**Finding the biaxial strain in the (001) plane at which TiWO4 (I-4m2) reaches the wanted volume per atom**

For TiWO4 (I-4m2), the aim is to find the biaxial strain in the (001) plane at which the volume per atom becomes 10.7 Å³, within 0.1 Å³. This was done with r2SCAN, using GPAW 26.7.0. Keep in mind that we can run it at -1.5, 0, +1.5 and +3 %, and at no other setting.

I started at 0 %, which gave 11.0 Å³.
Up to now the value is too high. It is known that stretching a crystal usually gives it more volume. Following that, the search moves on to −1.5 %, where the result is 10.7 Å³.
That meets the target within the tolerance, so there was no need to go further. In all, the search used two runs.